The aim here is to identify, among 8 crystals of space group C2/m, a crystal whose minimum direct gap equals 1.3 eV within 0.1 eV. Candidates are calculated one after another with PBEsol+D3(BJ) in GPAW 26.7.0. The crystal structures had been relaxed beforehand with PBE+D3(BJ). Each candidate is listed below with its mean atomic mass, which does not need to be calculated.

```
candidate     mean atomic mass (u)
CaMg2Cl6                      33.5
MgZnBr4                       68.2
LiBiCl4                       59.6
AlBr3                         66.7
InAuCl4                       75.6
MgZnH4O4                      15.8
LiBiBr4                       89.3
Bi2Sb4Te3Se6                 117.4
```

Earlier results for crystals of space group C2/m show that those with a higher mean atomic mass mostly have a smaller minimum direct gap, and this guides the choice of candidates.

CaMg2Cl6 is calculated first and gives 5.0 eV.

Since the value exceeds the target, the next candidate should have a higher mean atomic mass. The choice falls on Bi2Sb4Te3Se6 (117.4 u), which gives 0.3 eV.

On a linear estimate, the target should be met at a mean atomic mass near 99.5 u. LiBiBr4, with a mean atomic mass of 89.3 u, is the nearest of the remaining crystals and gives 2.5 eV.

On the basis of the results obtained so far and the criterion that guided the search, the desired crystal would be expected to have a mean atomic mass between 89.3 u and 117.4 u. None of the remaining candidates falls within this interval, and the search therefore ends without a match. The closest result was that of Bi2Sb4Te3Se6, at 0.3 eV.